# Searching sheets that contain phosphorus for a crystal with a target electron affinity

This search looks through 12 sheets that contain phosphorus for an electron affinity of 4.113 eV, within 0.050 eV. I ran rev-vdW-DF2 calculations in VASP 6.6.1 for one candidate after another. From earlier calculations I already have the band gap for every candidate, as shown in the following table.

```
candidate              form  band gap (eV)
CoAs2PCl2          2 layers          0.208
SnPS3              2 layers          1.604
PtSnP2Se6          2 layers          0.802
MgSnP2S6       single layer          1.925
CrPS4              2 layers          0.584
CdSnP2S6           2 layers          1.570
CrAgP2Se6      single layer          0.933
AsPO4              2 layers          4.005
SiP            single layer          1.911
Ti2Tl2AsPSe10      2 layers          0.812
NiPO3          single layer          0.894
Ge2PBr         single layer          1.222
```

I guide the choice by a trend seen in earlier results for sheets that contain phosphorus: those with a larger band gap mostly have a smaller electron affinity. My first calculation was for SnPS3. It gave 4.303 eV. The result is above the target. Next came SiP, with a larger band gap of 1.911 eV, which gave 4.090 eV. This is the crystal the search was meant to find, and no further candidates need checking.